The aim is to find the strain along [0001] under uniaxial stress at which InCuO2 (R-3m) has a minimum direct gap of 0.72 eV, within 0.01 eV. The minimum direct gap is calculated with PBE in VASP. Runs are possible only at the following settings: -3, -2, -1 and 0 %.

Run 1 is made at 0 %. Result: 0.59 eV.
Because the starting setting lies at the edge of the range and its result is too low, the remaining settings all lie on one side. Of these, -1 % is run next and yields 0.63 eV.
By a linear estimate through the last two points, the target lies at about -3.2 %. The next run uses -3 % and yields 0.72 eV.
This is within the tolerance of the target, and the search stops after three runs.